This search looks for the share of Ga replaced by Al at which GaInN2 (Cm) has a band gap of 1.75 eV, within 0.04 eV. Each run uses HSE06@PBE in GPAW. The crystal structures were relaxed with PBEsol before these calculations. Runs are available only at 0, 33.3, 66.7 and 100 %.

The search starts at 100 %. The result is 2.28 eV. The starting setting was the most extreme one available. Its value exceeded the target. Settings on the far side do not exist, so the search moved the other way. With 66.7 %, the value is 2.06 eV. A straight line through the last two runs reaches the target at about 20 %. The nearest available setting is 33.3 %. It gives 1.75 eV. The target of 1.75 eV is reached within the tolerance. The search ends here after three runs.